**Searching crystals with the rock-salt structure for a given longitudinal speed of sound**

The question is which of 10 crystals with the rock-salt structure has a longitudinal speed of sound of 4.9 km/s, within 0.2 km/s. I calculated the longitudinal speed of sound with PET-OMAD-S in UPET 0.3.1, one candidate at a time. From earlier calculations we already know the mean nearest-neighbour distance of every candidate:

```
candidate  mean nearest-neighbour distance (Å)
RbBr                                     3.422
ZrC                                      2.334
GeTe                                     2.949
LiI                                      2.949
LaS                                      2.912
ScN                                      2.233
YP                                       2.801
MgS                                      2.589
LiCl                                     2.532
ScP                                      2.623
```

For crystals with the rock-salt structure, earlier results suggest that those with a larger mean nearest-neighbour distance mostly have a lower longitudinal speed of sound. That helps narrow down which candidate to try. Starting with LiCl, the calculated longitudinal speed of sound is 5.5 km/s. That's too high, so next is a crystal with a larger mean nearest-neighbour distance: ScP, at 2.623 Å. It gives 7.2 km/s. ScP went in the opposite direction to what the mean nearest-neighbour distance suggested, so the mean nearest-neighbour distance is only a rough guide. Since the result is above the target, I picked a crystal with a larger mean nearest-neighbour distance, GeTe with 2.949 Å, and got 3.8 km/s. The linear estimate from the last two results is a mean nearest-neighbour distance of about 2.844 Å. YP comes closest among those left, with 2.801 Å, and gives 6.1 km/s. Drawing a straight line through the previous two points, the target should be near a mean nearest-neighbour distance of 2.878 Å. The nearest remaining candidate is LaS, at 2.912 Å, which gives 4.9 km/s. It's within the tolerance, so this is the one. Total: five runs.